Screening films that contain indium by electron affinity

The task is to find, among 12 films that contain indium, a crystal whose electron affinity is 4.088 eV within 0.020 eV. The calculations use PBEsol+D3 in GPAW. They are done one candidate at a time. Before these calculations, all structures had been relaxed with PBE. The following table lists the band gap of the candidates. All values come from earlier calculations.

| candidate | crystal structure | film | band gap (eV) |
|---|---|---|---|
| CuInS2(110) | I-42d | 5.9 Å | 0.890 |
| In3Sb2As(100) | Imm2 | 6.9 Å | 0.388 |
| In3AsP2(100) | I-4m2 | 6.4 Å | 0.582 |
| GaInAs2(11-20) | R3m | 8.4 Å | 0.926 |
| AlGaInAs3(11-20) | P3m1 | 6.2 Å | 0.409 |
| GaInSbAs(11-20) | R3m | 6.6 Å | 0.221 |
| GaIn2AsP2(010) | Imm2 | 8.3 Å | 0.919 |
| In2AsP(11-20) | R3m | 10.7 Å | 0.752 |
| InCuSe2(110) | I-42d | 8.3 Å | 0.571 |
| GaIn4As5(010) | Imm2 | 10.8 Å | 0.600 |
| InCuO2(11-20) | R-3m | 10.1 Å | 0.197 |
| AlIn2AsP2(11-20) | P3m1 | 4.2 Å | 1.902 |

Earlier results for films that contain indium show a trend. Those with a larger band gap mostly have a smaller electron affinity. We use this to guide the choice.

We start with InCuO2(11-20). The result is 4.502 eV. Too high. The next choice is In2AsP(11-20), whose band gap is larger, at 0.752 eV. Its result is 4.284 eV. The result is too high. GaInAs2(11-20) has a larger band gap, namely 0.926 eV. It comes out at 4.077 eV. This crystal is the one sought. The search took three runs.